Search among crystals that contain hafnium for a target formation energy

Among 15 crystals that contain hafnium, one with a formation energy of -2.4026 eV/atom, within 0.1000 eV/atom, was sought. Each candidate was calculated in turn with r2SCAN in VASP.

Earlier calculations had already given the mean nearest-neighbour distance for every candidate, as shown in the following table.

| candidate | mean nearest-neighbour distance (Å) |
|---|---|
| HfTaCN (R3m) | 2.2295 |
| La2HfSe2N2 (P-6m2) | 2.5250 |
| Zr3Hf5Si8 (Pm) | 2.5843 |
| Hf3GeO8 (Cmmm) | 2.1226 |
| HfTiN2 (R-3m) | 2.1875 |
| ZrHf3Ti2N6 (C2/m) | 2.1764 |
| HfZn2SnO6 (R3) | 2.0015 |
| HfTi2IrSi4 (Pm) | 2.4974 |
| Hf2SiGe (Pmc2_1) | 2.6185 |
| Hf2TiTaSi4 (Pmmm) | 2.6219 |
| Hf2Si3Ge3C2 (R3m) | 2.1710 |
| HfNb2N3 (P-3m1) | 2.2137 |
| HfTa4NbSi12 (I222) | 2.5741 |
| HfTiCN (I-4m2) | 2.2040 |
| Sr2HfTiO6 (I4/m) | 2.1088 |

The choice of the next candidate was guided by earlier results for crystals that contain hafnium: in these, a larger mean nearest-neighbour distance was mostly found together with a higher formation energy. First, HfTiCN was calculated, giving -1.5674 eV/atom. This was too high, so a crystal with a smaller mean nearest-neighbour distance came next: HfZn2SnO6, with a mean nearest-neighbour distance of 2.0015 Å. It gave -2.3650 eV/atom. With this, the crystal matching -2.4026 eV/atom had been found, after two runs.